Which of 13 crystals of space group P4/mbm that contain silicon has a formation energy of -0.7653 eV/atom, within 0.0090 eV/atom? We calculate the formation energy for one candidate at a time with PBEsol in VASP.

The following table lists the mean nearest-neighbour distance for each candidate, taken from earlier calculations.

| candidate | mean nearest-neighbour distance (Å) |
|---|---|
| Tl3SiF7 | 2.1110 |
| Ti2TaSi2 | 2.4919 |
| Ti2PdSi2 | 2.4408 |
| TiNb2Si2 | 2.5038 |
| TiTa2Si2 | 2.4983 |
| Ti2RuSi2 | 2.4443 |
| La3Si2 | 2.8744 |
| Ti2PtSi2 | 2.4405 |
| Ti2WSi2 | 2.4587 |
| Zr2TiSi2 | 2.5794 |
| Ti2IrSi2 | 2.4520 |
| Lu2Pd2Si | 2.7083 |
| Ti2VSi2 | 2.4453 |

The search draws on earlier results for crystals of space group P4/mbm that contain silicon, which show that a larger mean nearest-neighbour distance mostly comes with a higher formation energy. A calculation on La3Si2 opens the search and returns -0.6569 eV/atom. This is too high, so the next candidate has a smaller mean nearest-neighbour distance: Lu2Pd2Si, at 2.7083 Å. It gives -0.7723 eV/atom. This crystal matches the target of -0.7653 eV/atom, so no further candidate is needed.